Using VASP 6.6.1 with PBE, we searched for the strain along [001] under uniaxial stress that brought the mean nearest-neighbour distance of RbKCl2 (P4/mmm) to 3.363 Å, within a tolerance of 0.001 Å. Only the settings -2.4, -1.6, -0.8 and 0 % were available for the calculations.

We started at −0.8 % and obtained 3.377 Å.

The result was too high, so the next setting was taken on the side indicated by the relation that stretching a crystal usually moves its atoms apart. −1.6 % was then calculated, giving 3.370 Å.

A linear estimate based on the last two runs gave about −2.40 %, and the next calculation was made at the nearest setting, −2.4 %. It gave 3.363 Å.

This met the target of 3.363 Å within the tolerance, completing the search after three runs.

The runs described above were made in the order shown below.

```
strain (%),mean nearest-neighbour distance (Å)
-0.8,3.377
-1.6,3.370
-2.4,3.363
```